Using r2SCAN in Quantum ESPRESSO 7.5, the band gap of C (diamond) is calculated at several values of the biaxial strain in the (001) plane until it comes to 3.8 eV, within 0.1 eV. All structures used here come from an earlier relaxation with PBEsol. The available settings are 0, +1.2, +2.4 and +3.6 %. Runs at other values are not possible.

Run 1 is at 0 %. It gives 4.3 eV. Next run: +1.2 %, which gives 3.8 eV. It was chosen because the first run used a setting at one end of the range and gave too high a value, so all remaining candidates lie on one side. That is close enough to the target 3.8 eV, and the search ends after two runs.